Determination of the pressure at which GaInCu2O4 (C2/m) reaches a specified lattice parameter c

The question addressed here is what pressure gives GaInCu2O4 (C2/m) a lattice parameter c of 5.485 Å, within 0.006 Å. It is answered by a sequence of MACE-MPA-0 calculations in MACE 0.3.16. Calculations are available only at the following settings: 0, 2.5, 5 and 7.5 GPa.

The initial setting is 0 GPa, and the corresponding result is 5.566 Å. So far the result is too high. It is known that pressure usually shortens the lattice parameters. The search therefore moves to 2.5 GPa, which yields 5.525 Å. The straight line defined by the last two runs meets the target at approximately 4.9 GPa. The next run is therefore made at 5 GPa, the nearest available setting, giving 5.488 Å. The deviation from the target is within the tolerance, and the search stops here.